MACE-MPA-0 calculations in MACE, one candidate at a time, are used to find which of 15 crystals of space group R3m has a maximum zone-centre phonon frequency without LO shift of 278.10 cm⁻¹ to within 20.00 cm⁻¹. The candidates and their bulk moduli, as found in earlier calculations, are as follows.

```
candidate   bulk modulus (GPa)
TiCoSi2Ge2              115.05
Al3GaInN5               173.81
Zn3CdO4                 112.81
RbLuAsI                  16.03
GePb5C4                  66.17
ZrNbSiN                 123.29
MgSnSeC                  53.82
In3B2Sb4P                46.82
AlGa7As6N2               71.69
GaInP2                   70.28
NaScPBr                  36.13
Zn4CdS5                  65.03
Sb7As                    36.13
TaNb3C3                 281.04
Ni3Sn2IN                 56.17
```

The choice of candidates follows a trend seen earlier for crystals of space group R3m. Those with a higher bulk modulus mostly have a higher maximum zone-centre phonon frequency without LO shift.

Starting with GaInP2: 341.24 cm⁻¹.

Too high. In3B2Sb4P, whose bulk modulus is 46.82 GPa, is lower in bulk modulus and gives 522.90 cm⁻¹.

In3B2Sb4P does not follow the trend in bulk modulus and moves away from the target. Proceeding with the remaining candidates. To bring the value down, NaScPBr is chosen for its lower bulk modulus (36.13 GPa). Result: 287.70 cm⁻¹.

The result is close enough to 278.10 cm⁻¹, and the search ends with this crystal.